# The share of P replaced by N at which BP (zinc blende) reaches a target lattice parameter a

For BP (zinc blende), we search for the share of P replaced by N that gives a lattice parameter a of 4.073 Å within 0.050 Å. The calculations use PBEsol in VASP 6.6.1. Only the settings 0, 25, 50, 75 and 100 % are open to calculation.

A first calculation at 25 % gives 4.313 Å. To find the direction from a value that is too high, we add a run at 50 %, which yields 4.099 Å. The result meets the target within the tolerance, and the search stops after two runs.